Among 12 crystals with the Heusler structure that contain ruthenium, we look for one whose linear thermal expansion coefficient at 300 K equals 12.45 ×10⁻⁶/K within 0.30 ×10⁻⁶/K. VASP calculates the linear thermal expansion coefficient at 300 K at the PBEsol level for one candidate at a time. Earlier calculations give the bulk modulus of each candidate, as listed below.

```json
[
  {"candidate": "Ga2IrRu", "bulk modulus (GPa)": 240.22},
  {"candidate": "LuRu2Sn", "bulk modulus (GPa)": 175.70},
  {"candidate": "LuTiRu2", "bulk modulus (GPa)": 182.67},
  {"candidate": "LiGa2Ru", "bulk modulus (GPa)": 131.65},
  {"candidate": "LiIn2Ru", "bulk modulus (GPa)": 109.41},
  {"candidate": "NbAlRu2", "bulk modulus (GPa)": 251.14},
  {"candidate": "RuWGe2", "bulk modulus (GPa)": 225.02},
  {"candidate": "AlRu2W", "bulk modulus (GPa)": 279.70},
  {"candidate": "AlGaRu2", "bulk modulus (GPa)": 226.13},
  {"candidate": "AlRu2Mo", "bulk modulus (GPa)": 266.15},
  {"candidate": "TiNbRu2", "bulk modulus (GPa)": 245.81},
  {"candidate": "TaGaRu2", "bulk modulus (GPa)": 265.76}
]
```

Earlier results for crystals with the Heusler structure that contain ruthenium show that a higher bulk modulus mostly goes with a smaller linear thermal expansion coefficient at 300 K. This guides the choice of the next candidate.

Starting with Ga2IrRu, we obtain 9.39 ×10⁻⁶/K. To raise the value, we pick a crystal with a lower bulk modulus, LuRu2Sn at 175.70 GPa. It gives 8.47 ×10⁻⁶/K. LuRu2Sn breaks the rule of thumb and moves the value away from the target. Other factors besides bulk modulus clearly matter, so the search proceeds. To raise the value, we pick a crystal with a lower bulk modulus, LiIn2Ru at 109.41 GPa. It gives 13.34 ×10⁻⁶/K. A linear estimate places the target at about 121.52 GPa in bulk modulus, so we run LiGa2Ru, whose bulk modulus of 131.65 GPa is nearest. The result is 12.47 ×10⁻⁶/K. The result lies within the tolerance, so this is the crystal we look for, found after four runs.